At which pressure does the mean nearest-neighbour distance of Ta (bcc) reach 2.785 Å, within 0.004 Å? You answer this with r2SCAN calculations in VASP 6.6.1. For this task, you pick your runs from 0, 5, 10 and 20 GPa and from nothing else.

A first calculation at 0 GPa gives 2.865 Å. So far the result is too high. We know that pressure usually brings the atoms closer together. This tells us which side to search, and the next run uses 10 GPa, which gives 2.821 Å. A straight line through the two latest points meets the target at roughly 18.2 GPa. At 20 GPa, the nearest setting, the result is 2.785 Å. The value is within the tolerance, and the search ends after three runs.